The question is which biaxial strain in the (0001) plane brings the band gap of HgTe (P3_221) to 0.682 eV, within 0.006 eV. It is answered by PBE calculations carried out with the unnamed plane-wave code. Runs are available at -0.5, 0, +0.5 and +1 % and at no intermediate or further settings.

A first run at 0 % results in 0.644 eV.

The first value is under the target. To find which way to go, +0.5 % is tried next, which gives 0.685 eV.

This is sufficiently close to the target of 0.682 eV, so the search ends after two runs.

The interpolated setting that gives exactly 0.682 eV is about +0.463 %.